For Ti3Nb2N5 (R-3m), the biaxial strain in the (10-10) plane is to be found at which the density comes to 6.79 g/cm³ ± 0.01 g/cm³. Each setting is calculated with PET-OMAD-S in UPET 0.3.1. Within this protocol, a run can be made at each of -1.6, -0.8, 0, +0.8 and +1.6 %, and at no setting outside this list.

Starting at +1.6 %, the result is 6.66 g/cm³. The value so far is too low. Since stretching a crystal usually lowers its density, the next run moves to 0 %, which gives 6.79 g/cm³. The deviation from the target is now within the tolerance. The search therefore ends after two runs.